We have 11 crystals that contain germanium, and we want to find one with a bulk modulus of 147.54 GPa, within 5.00 GPa. The bulk modulus is calculated with PET-OMat-S in UPET, one candidate at a time.

Here are the candidates together with their volumes per atom, taken from earlier calculations.

```
candidate	volume per atom (Å³)
TiWSi2Ge2 (F222)	14.719
NiPdIr2Ge4 (Pm)	15.604
VRu4Ge (P-6)	14.545
SiGe4Sn5 (Cm)	29.363
Ta3SiGe5 (C2)	16.167
Pd3Pt2IrGe3 (Pm)	15.617
Ru2SiGe (P2_1/m)	14.330
ZrNiGe2 (Pmn2_1)	16.566
Si5GePb2 (Cmm2)	25.462
Si4Ge5Sn (I-4m2)	23.369
NiPtSiGe (Pmm2)	14.191
```

Earlier calculations on crystals that contain germanium show a trend that guides our choice: crystals of this kind with a larger volume per atom mostly have a lower bulk modulus.

First we take VRu4Ge, for which the bulk modulus is 186.20 GPa. The result is above the target. Moving to a larger volume per atom leads to ZrNiGe2, whose volume per atom is 16.566 Å³. The calculation gives 102.09 GPa. A straight line through the last two results puts the target at a volume per atom of about 15.474 Å³. Of the candidates left, NiPdIr2Ge4 comes nearest, with 15.604 Å³, and it gives 145.61 GPa. Because this result is within the tolerance, this crystal is the one we were looking for.